The question is which share of O replaced by S gives WMoO4 (single layer) a lattice parameter b of 4.95 Å, to within 0.03 Å. I answered it with PBEsol calculations in GPAW. Runs are only available at 0, 25, 50, 75 and 100 %.

First run at 75 %, result 5.27 Å. That is too high, and one run doesn't tell which way to go, so I tried 100 %: 5.45 Å.

The last two runs, joined by a straight line, put the target near 31 %. The closest available, 25 %, gives 4.97 Å. Close enough to 4.95 Å, so that ends the search after three runs.